# Setting the volume per atom of NaLiAu2Ge2 (Imm2) by varying the biaxial strain in the (100) plane

We look for the biaxial strain in the (100) plane that brings the volume per atom of NaLiAu2Ge2 (Imm2) to 19.08 Å³, allowing a tolerance of 0.02 Å³. The calculations use r2SCAN in VASP. Calculations are available only at 0, +0.8, +1.6 and +2.4 %, so the answer has to be one of these settings.

A first calculation at 0 % yields 18.95 Å³.
With the value too low, the relevant fact is that stretching a crystal usually gives it more volume. Accordingly the next run uses +0.8 %, giving 19.09 Å³.
Since this is within the tolerance of the target value, the search is complete after two runs.